# Picking one of the crystals that contain molybdenum by its formation energy

We have 17 crystals that contain molybdenum. We want one with a formation energy of 0.2607 eV/atom, give or take 0.0400 eV/atom. Each candidate is calculated separately with PET-OMat-S in UPET. For each candidate, the mean nearest-neighbour distance has been calculated before. These values are collected below.

```
candidate           mean nearest-neighbour distance (Å)
TaMo (R-3m)                                        2.77
Mo3PC2 (R32)                                       2.26
Ta2InMo (Heusler)                                  2.87
WMoSi2Ge2 (Cmmm)                                   2.65
Ta3Ga2Mo3C4 (P3m1)                                 2.26
TaW5Mo2 (I4/mmm)                                   2.77
Ti2Mo2CN (Imm2)                                    2.05
TaWMoP3 (R3)                                       2.48
ZrMo5N6 (P-3m1)                                    2.16
Mo2SiGe (P2_1)                                     2.48
Hg6Mo (Fm-3m)                                      3.05
NbCrMo2N4 (P2/m)                                   2.14
NbMo2 (P-3m1)                                      2.77
W2Mo5N7 (P-6m2)                                    2.18
PdPt3Mo2 (Pmm2)                                    2.75
Al2Mo (I4/mmm)                                     2.69
VAlMo (I4mm)                                       2.64
```

Here is a useful pattern from earlier results. Among crystals that contain molybdenum, the formation energy is mostly higher when the mean nearest-neighbour distance is larger. This guides the search. We start with VAlMo. The calculation gives -0.1980 eV/atom. This falls short of the target. Next we look for a larger mean nearest-neighbour distance. We take Hg6Mo, whose mean nearest-neighbour distance is 3.05 Å. It yields 0.2644 eV/atom. This crystal is the one we wanted. The search ends after two runs.